# Selection among antimony-doped crystals that contain selenium by substitution energy

The task is to find, among 8 antimony-doped crystals that contain selenium, one with a substitution energy of 1.6 eV ± 0.1 eV. The candidates are calculated one after another with r2SCAN+D3(BJ) in VASP. Earlier calculations have already determined the change in volume per atom of each candidate. These values are listed here.

```
candidate  crystal structure                      defect  change in volume (%)
ZrHfTeSe3               P3m1  Sb-doped, cell of 24 atoms                -0.762
NbWSe2S2               P-6m2  Sb-doped, cell of 24 atoms                 2.402
VMoTe3Se                P3m1  Sb-doped, cell of 24 atoms                -1.470
TaSe2               P6_3/mmc  Sb-doped, cell of 24 atoms                 3.310
HfPtSe2S2                 Pm  Sb-doped, cell of 24 atoms                 0.566
NbSe2                  P-6m2  Sb-doped, cell of 36 atoms                -0.037
ZrHf2SeS5               P3m1  Sb-doped, cell of 36 atoms                 0.638
MoTeSe                 P-6m2  Sb-doped, cell of 24 atoms                -0.282
```

Among antimony-doped crystals that contain selenium, earlier results show a common trend: the larger the change in volume per atom, the higher the substitution energy, in most cases. This trend directs the search.

The calculation for Sb-doped TaSe2, the first candidate, gives a substitution energy of 3.5 eV. Since the value exceeds the target, we turn to a crystal with a smaller change in volume per atom, Sb-doped ZrHfTeSe3 (-0.762 %). Its result is 1.6 eV. This matches the target of 1.6 eV within the tolerance. The crystal sought has been found.